For Ni3PdSi4 (Pm), I want the strain along [100] under uniaxial stress that puts the transverse strain at -0.140 %, within 0.030 %. The runs use PBE in VASP 6.6.1. The available settings are -1, -0.5, +0.5 and +1 %, and I have no runs between them.

My first run is at -1 % and yields 0.324 %.
So far the result is too high, and a crystal that is stretched in one direction usually shrinks across it. I therefore tried +0.5 % next and got -0.155 %.
With this, the search is done. The result is within the tolerance, and it took two runs.